At which pressure does the lattice parameter a of CoNiW4 (R-3m) reach 4.1896 Å, within 0.0010 Å? This was determined by PBEsol calculations in the unnamed plane-wave code. Calculations are available only at 0, 3, 6 and 9 GPa.

The search begins at 0 GPa, where the result is 4.2130 Å.

The result up to this point is too high. Given that pressure usually shortens the lattice parameters, the setting 3 GPa is taken next, and it gives 4.2036 Å.

Continuing beyond the last setting to 9 GPa gives 4.1890 Å, as the previous step had not gone far enough.

As this lies within the tolerance around the target value, 4.1896 Å, the search stops here after three runs.

An interpolation between the runs places the exact target of 4.1896 Å near 8.75 GPa.

The following table gives all runs described above, in the order in which they were made.

```
pressure (GPa),a (Å)
0,4.2130
3,4.2036
9,4.1890
```